Looking for the share of Br replaced by I that puts the lattice parameter c of CsAuBr3 (I4/mmm) at 12.3623 Å to within 0.0300 Å, using SevenNet-l3i5 calculations in SevenNet. The available settings are limited to 0, 50, 83.3 and 100 %, and the answer must be sought among these.

The first run, at 0 %, gives 11.7046 Å.

Since the first run already used an extreme setting and its value was too low, the search can only move one way. 83.3 % is next and gives 12.3477 Å. That matches 12.3623 Å within the tolerance. Search finished.